## Target substitution energy among germanium-doped crystals

Sought is a crystal among 16 germanium-doped crystals whose substitution energy is 5.853 eV (within 0.200 eV). Candidates are calculated one after the other with PBE, using VASP.

From earlier calculations, the following values of change in volume per atom are available for the candidates:

| candidate | crystal structure | defect | change in volume (%) |
|---|---|---|---|
| BaLaGaO4 | P2_12_12_1 | Ge-doped, cell of 28 atoms | −0.351 |
| Al2Ga2SiO8 | C2/m | Ge-doped, cell of 26 atoms | 1.488 |
| Al3GaIn2N6 | Cm | Ge-doped, cell of 36 atoms | 1.136 |
| Ca3PCl3 | Pm-3m | Ge-doped, cell of 28 atoms | 1.564 |
| Hf3As2S3 | P-62m | Ge-doped, cell of 24 atoms | −0.105 |
| SrAg2Si2 | I4/mmm | Ge-doped, cell of 25 atoms | 0.724 |
| Sc5InN6 | Cmmm | Ge-doped, cell of 24 atoms | 6.777 |
| Zr10Al3Sb3 | P-62m | Ge-doped, cell of 32 atoms | −0.398 |
| In4SbP2N | P-4m2 | Ge-doped, cell of 32 atoms | 0.775 |
| InBP2 | R3m | Ge-doped, cell of 28 atoms | −0.482 |
| AlGa3Sb4 | P3m1 | Ge-doped, cell of 32 atoms | −1.676 |
| Ti6Al16Ir7 | Fm-3m | Ge-doped, cell of 29 atoms | 0.035 |
| AlInCu2O4 | C2/m | Ge-doped, cell of 32 atoms | 2.300 |
| K2BiSbO6 | R3 | Ge-doped, cell of 40 atoms | −1.192 |
| ScNiSb | half-Heusler | Ge-doped, cell of 24 atoms | −1.145 |
| Al2Ga3P5 | R3m | Ge-doped, cell of 30 atoms | 1.093 |

The candidates were chosen with the help of a trend seen in earlier results for germanium-doped crystals: where the change in volume per atom is larger, the substitution energy is mostly higher as well. First, Ge-doped Al3GaIn2N6 is tried, giving 3.513 eV. Since the value is too low, a larger change in volume per atom is looked for. Ge-doped AlInCu2O4 (2.300 %) is chosen and gives 4.515 eV. With the result below the target, Ge-doped Sc5InN6 is calculated next, as its change in volume per atom of 6.777 % is larger. This yields 5.846 eV. The target of 5.853 eV is met within the tolerance, so this crystal is the one that was looked for.